At which pressure does the volume per atom of Si3Ge5 (P3m1) reach 21.33 Å³, within 0.03 Å³? We answer this with PBEsol calculations in VASP. Only the settings 0, 0.5, 1, 1.5 and 2 GPa are available for runs.

A first run at 0 GPa returns 21.59 Å³. It is known that pressure lowers the volume per atom. The value so far is too high, so the next run uses 0.5 GPa, with a result of 21.45 Å³.

A straight line through the last two points hits the target at about 0.93 GPa. At 1 GPa, the closest available, we obtain 21.32 Å³. The result lies within the tolerance, and the target of 21.33 Å³ is met after three runs.